We search for the biaxial strain in the (111) plane at which the volume per atom of MnTe (rock salt) reaches 21.862 Å³ within 0.020 Å³, using PBEsol calculations in the unnamed plane-wave code. The available settings are limited to 0, +0.5, +1 and +1.5 %.

Our starting point is +1.5 %, with a result of 22.170 Å³. The current value is too high. Since stretching a crystal usually gives it more volume, the next run uses +0.5 % and gives 21.933 Å³. The last two runs define a straight line that meets the target at about +0.20 %. We therefore calculate at 0 %, the nearest option, which gives 21.821 Å³. No setting meets the tolerance. The target of 21.862 Å³ lies between the results for 0 % and +0.5 %, which are neighbouring settings, but neither result falls within the tolerance. The closer of the two is 0 %, with 21.821 Å³. A linear interpolation between the two results reaches the target at about +0.18 %.